Calculations with SIESTA 5.4.2 at the vdW-DF level are applied to 10 crystals that contain carbon, one at a time, to find a crystal whose mean nearest-neighbour distance is 1.72 Å within 0.02 Å. For all candidates the mean atomic mass is available in advance, as the following table shows.

```
candidate	mean atomic mass (u)
Mn2Cr2C (P4/mmm)	45
HfNbC2 (P4/mmm)	74
SiC3 (Imm2)	16
WSi2C3 (P3m1)	46
Mg2C3 (Pnnm)	17
Nb4Mo2C3N3 (P3m1)	53
Ti2CN4 (P-3m1)	23
ZrTa3C4 (R-3m)	85
NbSi2C3 (P3m1)	31
Zr2CN4 (P-3m1)	36
```

For crystals that contain carbon, earlier results show that the mean atomic mass and the mean nearest-neighbour distance mostly rise together, with a higher mean atomic mass usually coinciding with a larger mean nearest-neighbour distance, and the search made use of this.

The first candidate is Zr2CN4, whose mean nearest-neighbour distance comes out as 1.76 Å.

Too high a result leads next to NbSi2C3, whose mean atomic mass of 31 u is lower, and the calculation gives 1.96 Å.

That NbSi2C3 moves the result away from the target shows the limits of the rule of thumb, since the mean atomic mass is not all that counts. As the result exceeds the target, the search turns to a crystal with a lower mean atomic mass, namely SiC3 (16 u), and obtains 1.65 Å.

Joining the last two results by a straight line suggests a mean atomic mass near 19 u. The nearest remaining candidate is Mg2C3, with 17 u, for which the result is 1.71 Å.

This crystal is therefore the one that was sought, and the search ended there.